We want to find, among 13 crystals of space group P-6m2, a crystal with a formation energy of -0.4987 eV/atom, allowing 0.0900 eV/atom either way. The formation energy is calculated for one candidate after another with MACE-MPA-0 in MACE 0.3.16. The table below lists the mean nearest-neighbour distance of each candidate, taken from earlier calculations.

```
candidate   mean nearest-neighbour distance (Å)
NiPd2IrGe2                                2.519
Nb4As2O                                   2.305
CaZnO2                                    2.180
Li2NbAgO4                                 2.025
Zr2HfNbN4                                 2.255
In3ICl2                                   3.308
Lu2GaInO6                                 2.069
Cr2TeSe                                   2.752
NaGa2CuO4                                 1.978
In2AgAuO4                                 2.129
LiZn7                                     2.729
Nb2WCN2                                   2.195
InAgSb2                                   2.956
```

Among crystals of space group P-6m2, earlier results show that the formation energy is mostly higher when the mean nearest-neighbour distance is larger. This guides our choice of candidate.

Our first calculation is for InAgSb2, with a result of 0.0649 eV/atom. We are above the target, so we go to LiZn7, whose mean nearest-neighbour distance of 2.729 Å is smaller. This gives -0.0445 eV/atom. To bring the value down toward the target, we try NiPd2IrGe2, with a smaller mean nearest-neighbour distance of 2.519 Å. The result is -0.2650 eV/atom. If the mean nearest-neighbour distance and the result were linked by a straight line, the target would sit at about 2.296 Å. We choose Nb4As2O, whose mean nearest-neighbour distance of 2.305 Å is closest, and get -0.5675 eV/atom. This lies within the tolerance, so the search ends with this crystal.